### Matching a wanted band gap among crystals of space group P4_2/nmc

Among 9 crystals of space group P4_2/nmc, one is sought whose band gap is 0.73 eV, within 0.10 eV. Each candidate is calculated in turn, using PBE in Quantum ESPRESSO.

For each candidate, the mean nearest-neighbour distance is already known from earlier calculations. The following table gives these values.

\begin{tabular}{lr}
\hline
candidate & mean nearest-neighbour distance (Å) \\
\hline
TiO2 & 1.892 \\
Li6HgO4 & 1.965 \\
ZrSe2 & 2.698 \\
ZrO2 & 2.078 \\
Li6ZnO4 & 1.942 \\
HfSe2 & 2.681 \\
Li6CdO4 & 1.962 \\
HfS2 & 2.539 \\
ZrS2 & 2.555 \\
\hline
\end{tabular}

The choice is guided by earlier results. For crystals of space group P4_2/nmc, those with a larger mean nearest-neighbour distance mostly show a smaller band gap.

First, ZrO2 is calculated. The result is 4.04 eV.

This lies above the target. A crystal with a larger mean nearest-neighbour distance is tried next: ZrSe2, at 2.698 Å. The result is 0.46 eV.

A straight line through the last two results puts the target at a mean nearest-neighbour distance of about 2.651 Å. Of the candidates left, HfSe2 comes nearest, at 2.681 Å. It gives 0.18 eV.

The value for HfSe2 does not follow the rule of thumb. It moved away from the target. Other factors besides the mean nearest-neighbour distance matter. The search continues. Since the result is too low, HfS2 is chosen for its smaller mean nearest-neighbour distance (2.539 Å). It gives 0.73 eV.

That matches the target. No further crystal needs to be checked.